Looking among crystals that contain lead for one with a given net spin moment per atom

Here the task is to pick, out of 13 crystals that contain lead, one whose net spin moment per atom is 1.335 μB, within 0.060 μB. Each candidate is run separately with PBEsol in VASP 6.6.1.

Earlier calculations give the volume per atom of every candidate, listed below.

| candidate | structure | volume per atom (Å³) |
|---|---|---|
| SrRu2PbO6 | Imm2 | 12.0 |
| HfFe2PbO6 | R3 | 11.7 |
| GdRu2Pb2 | I4/mmm | 22.4 |
| Fe2SnPbO6 | R3 | 11.8 |
| RuSnPb2O6 | C2/m | 12.9 |
| TiTaPb2O6 | P4/mmm | 12.6 |
| Cs2VPbI6 | Fm-3m | 41.6 |
| CoPb2N2 | I4/mmm | 16.7 |
| CrPb2 | P6_222 | 24.5 |
| VPbO4 | Cmmm | 12.0 |
| Fe4PbAs | P4mm | 14.7 |
| HfFePb | P-62m | 18.4 |
| CaRu2PbO6 | I-42m | 11.7 |

The choice is guided by a trend seen in earlier results for crystals that contain lead: a larger volume per atom mostly goes with a larger net spin moment per atom. A first run on Fe2SnPbO6 yields 0.000 μB. That is too low, so a crystal with a larger volume per atom comes next: CrPb2, whose volume per atom is 24.5 Å³. It gives 1.362 μB. Close enough: this is the crystal that was wanted.